## Determination of the biaxial strain in the (10-10) plane yielding a specified density of states near the Fermi level for Ti4W5 (P-3m1)

The question is at which biaxial strain in the (10-10) plane the density of states near the Fermi level of Ti4W5 (P-3m1) comes to 1.296 states/eV per atom, within 0.006 states/eV per atom. It was answered by calculations with PBEsol using the unnamed code. No settings other than -2, -1, 0, +1 and +2 % can be used in the calculations.

The first run, at 0 %, gave 1.326 states/eV per atom. As the value was too high and the direction of change was not yet known, a second run was made at +2 %. It gave 1.382 states/eV per atom. According to a straight line through the two latest results, the target lies at about -1.1 %. At -1 %, the nearest possible setting, 1.292 states/eV per atom was obtained. As this falls within the tolerance, no further settings were examined.